The search covers 12 crystals that contain hafnium. The goal is a density of 10.416 g/cm³ within 0.200 g/cm³, calculated for each candidate in turn with r2SCAN in VASP 6.6.1.

Here is the known mean atomic mass of each candidate.

| candidate | structure | mean atomic mass (u) |
|---|---|---|
| Hf5Al2C3 | R-3m | 98 |
| HfSnO4 | I4_1/amd | 60 |
| HfTiNi2O6 | R3 | 44 |
| Hf3GaN2 | Immm | 106 |
| HfOs2 | P6_3/mmc | 186 |
| KHfPBr2 | P-6m2 | 82 |
| Hf3B2 | P4/mbm | 111 |
| HfRuN | Pm | 98 |
| HfTiNbN3 | P-3m1 | 60 |
| HfPbN2 | P4/nmm | 103 |
| ZrHf3C4 | Pmmm | 84 |
| Hf3Al3C5 | P6_3/mmc | 61 |

Among crystals that contain hafnium, those with a higher mean atomic mass mostly have a higher density in earlier results, and this guides our choice.

The first candidate is KHfPBr2, and its density comes out as 4.390 g/cm³. The result lies below the target. You move to a higher mean atomic mass and pick Hf3GaN2 (106 u), which yields 12.346 g/cm³. Too high, so you choose Hf5Al2C3, whose mean atomic mass is lower at 98 u. The calculation gives 10.382 g/cm³. The value is close enough to 10.416 g/cm³, so this crystal is the answer.